A Young's modulus of 199.03 GPa, to within 10.00 GPa, is sought among 10 crystals of four elements. One candidate at a time is calculated with SevenNet-l3i5 in SevenNet. For each candidate, the volume per atom from earlier calculations is given in the table below.

| candidate | structure | volume per atom (Å³) |
|---|---|---|
| Al2CuAgO4 | P-6m2 | 10.841 |
| Sc2Al2InN5 | C2/m | 10.700 |
| Zr2HfCN2 | I4mm | 12.379 |
| Mn9AgIr2N3 | P-3m1 | 12.078 |
| Nb2AlCN2 | I4mm | 10.494 |
| Hf2Ta2NbC5 | R-3m | 11.788 |
| Co2NiPdSn4 | P-3m1 | 18.149 |
| YSc6AlN8 | Pm | 11.655 |
| CdPbSeS | P4/mmm | 25.643 |
| Ni2SbPS2 | P2_1 | 16.016 |

In earlier results for crystals of four elements, the volume per atom and the Young's modulus mostly change in opposite directions: a larger volume per atom is accompanied by a lower Young's modulus. The choice of candidates follows this trend.

A first calculation is made for Ni2SbPS2, giving 82.13 GPa. Since the result is too low, a smaller volume per atom is required. The candidate Hf2Ta2NbC5 (11.788 Å³) gives 414.98 GPa. Since the result is too high, a larger volume per atom is required. The candidate Zr2HfCN2 (12.379 Å³) gives 340.60 GPa. On the basis of the results obtained and the rule by which the search was guided, the wanted crystal is expected to have a volume per atom between 12.379 Å³ and 16.016 Å³. No untried candidate falls within this range, and the search is therefore closed without a match. The closest result, 82.13 GPa, was obtained for Ni2SbPS2.